At what biaxial strain in the (110) plane does the strain normal to the plane of LaCuSeO (P4/nmm) reach -1.625 %, within 0.200 %? This is determined by calculations with MACE-MPA-0 in MACE 0.3.16. Runs can be carried out at the following settings only: -2, -1, +1 and +2 %.

Starting at +1 %, the result is -0.786 %. The value obtained is too high. Physically, a crystal that is stretched in a plane usually gets thinner across it. The search accordingly proceeds to +2 %, with a result of -1.537 %. The target is -1.625 %, and this result falls within the tolerance. The search ends after two runs.